## Which of the crystals of space group C2/m reaches a given maximum zone-centre phonon frequency without LO shift

The runs below search 12 crystals of space group C2/m for one whose maximum zone-centre phonon frequency without LO shift is 657 cm⁻¹, allowing 20 cm⁻¹ either way. Each run covers one candidate and uses PET-OMAD-S in UPET 0.3.1. For each candidate, the mean nearest-neighbour distance is already known from previous calculations. These values are listed below.

```
candidate    mean nearest-neighbour distance (Å)
La4LuSc3Si4                               2.9554
Zr6Al5Ga                                  2.9455
Na2MgSnSe4                                2.7551
Zr6C5                                     2.2494
YSc2Ga3N6                                 2.1003
Ge4Te2SeS                                 2.7751
Ta3NbC4                                   2.2107
TaNbGa6                                   2.6680
Hf3Ti2MoN6                                2.1538
Mg5Cd                                     3.0798
NbW2Si6                                   2.6201
Ta3Nb2C5                                  2.2094
```

Within crystals of space group C2/m, previous results show an opposite trend between the two properties: as the mean nearest-neighbour distance increases, the maximum zone-centre phonon frequency without LO shift mostly decreases. The next candidate is chosen with this in mind.

The first candidate is La4LuSc3Si4, and its maximum zone-centre phonon frequency without LO shift comes out as 320 cm⁻¹. That is below the target. The next candidate therefore has a smaller mean nearest-neighbour distance: Zr6C5, at 2.2494 Å, which gives 633 cm⁻¹. By a linear estimate from the last two results, the target corresponds to a mean nearest-neighbour distance near 2.1953 Å. The closest remaining candidate is Ta3Nb2C5 (2.2094 Å), which yields 666 cm⁻¹. This crystal meets the target of 657 cm⁻¹, which ends the search.